**Finding the share of Te replaced by Se that gives TaVTe8 (P422) the wanted mean nearest-neighbour distance**

This search looks for the share of Te replaced by Se that gives TaVTe8 (P422) a mean nearest-neighbour distance of 2.614 Å, within 0.007 Å. All runs use PBE in VASP 6.6.1. Runs can only be done at the following settings: 0, 37.5, 50, 87.5 and 100 %.

At 0 %, the first calculation gives 2.844 Å.

With the first run at one end of the range and its value too high, the remaining choices all lie on one side. Running 50 % gives 2.705 Å.

A linear estimate from the last two runs gives about 83 %. The nearest setting we can use is 87.5 %, and it gives 2.630 Å.

From a straight line through the last two points, the target should be at roughly 95 %. At 100 %, the nearest setting, we get 2.596 Å.

Neither 87.5 % nor 100 % gets within the tolerance, even though the target of 2.614 Å lies between their results and no other setting sits between them. 87.5 % comes closest with 2.630 Å. Drawing a straight line between the two results gives about 93 % for the target.